### Finding the biaxial strain in the (001) plane that gives Hf5Se4S6 (Cm) the wanted mean nearest-neighbour distance

So, for Hf5Se4S6 (Cm), we're looking for the biaxial strain in the (001) plane where the mean nearest-neighbour distance comes out at 2.546 Å, within 0.001 Å. Each run is a PBE+D3(BJ) calculation in VASP. Our options for the calculation are -3, -2, -1 and 0 %. Any answer has to be one of these.

Our first run is at 0 %, and it returns 2.566 Å. With the value too high, and given that stretching a crystal usually moves its atoms apart, the next setting to try is -1 %. It gives 2.559 Å. Drawing a straight line through these two points, the target falls at roughly -2.9 %. We go to -3 %, the closest setting we can use, and get 2.546 Å. Close enough to 2.546 Å, and the search ends after three runs.